Adjustment of biaxial strain in the (001) plane to obtain a prescribed strain normal to the plane for Ba2LaCu3O7 (Pmmm)

It is to be determined at which biaxial strain in the (001) plane the strain normal to the plane of Ba2LaCu3O7 (Pmmm) reaches -0.757 %, within 0.200 %. This is answered by calculations with PET-MAD-S 1.6 in UPET. The available settings are limited to -2, -1, +1 and +2 %, and no runs are possible at other values.

A first calculation at -2 % yields 1.602 %. The next setting is -1 %, since the value so far is too high and a crystal that is stretched in a plane usually gets thinner across it. The run with -1 % returns 0.773 %.

From a linear estimate based on the last two results, the target is expected near +0.8 %. The closest setting that can be used is +1 %, where -0.809 % is obtained. The search therefore ends, the target of -0.757 % having been reached within the tolerance after three runs.

The runs described in this section are collected below in the sequence in which they were made.

```
strain (%)  normal strain (%)
-2                      1.602
-1                      0.773
1                      -0.809
```